The biaxial strain in the (110) plane is varied until the minimum optical phonon frequency of NbAs (I4_1md) equals 151.77 cm⁻¹ to within 0.40 cm⁻¹. Each run is a calculation with PBEsol in CP2K 2026.2. The set of admissible settings is restricted to -2, -1, 0, +1 and +2 %.

A first calculation is carried out at 0 %. It gives 149.01 cm⁻¹. As the value is too low and its dependence on the setting is not yet known, the next run is made at -1 %, with the result 150.67 cm⁻¹. A straight line through the last two runs reaches the target at about -1.7 %. The nearest available setting is -2 %, which gives 151.62 cm⁻¹. The result matches the target within the tolerance, and the workflow stops after three runs.